The target is a band gap of 1.553 eV for AlAgO2 (P6_3/mmc), within 0.020 eV. The corresponding strain along [0001] under uniaxial stress is located by a sequence of LDA calculations in SIESTA. Within the present scheme, calculations are possible exclusively at 0, +1, +2 and +3 %.

The search begins at 0 %, where the value is 1.668 eV. The search began at an extreme of the available settings. The value obtained there was too high, which leaves only settings on one side. Of these, +2 % is taken next and gives 1.459 eV.

Linear estimation from the last two results places the target near +1.1 %. The closest setting available is +1 %, where the value is 1.563 eV. Since this is within the tolerance, the search terminates here, having required three runs.

All runs discussed in this section are summarised in the table below, in the order of execution.

```
strain (%)  band gap (eV)
0                   1.668
2                   1.459
1                   1.563
```